For Te (P3_121), we want to find the strain along [0001] under uniaxial stress at which the band gap comes to 0.422 eV, within 0.020 eV. We answer this with calculations using r2SCAN-L in VASP. The settings available to us are limited to -1.2, 0, +1.2 and +2.4 %, so the search has to stay within these values.

The first run, at 0 %, gives 0.536 eV.

The value is above the target. With only one result, we do not yet know which direction lowers it, so we try +1.2 % next and get 0.435 eV.

We have reached 0.422 eV within the tolerance, and the search ends here.